At which thickness of a film with (110) faces does the band gap of AlAs (zinc blende) come to 0.727 eV, within 0.020 eV? We determine this with PBEsol in VASP 6.6.1. Calculations are possible at 6, 10, 14.1 and 18.1 Å and at no intermediate or further settings.

We start at 18.1 Å and obtain 0.844 eV. A first result above the target at the outermost setting leaves only one direction open. The search therefore turns to 10 Å and finds 0.688 eV. Since the results at 10 Å and 18.1 Å bracket the target, the next run is at 14.1 Å, between the two. It gives 0.737 eV. With this value inside the tolerance, no further run is needed.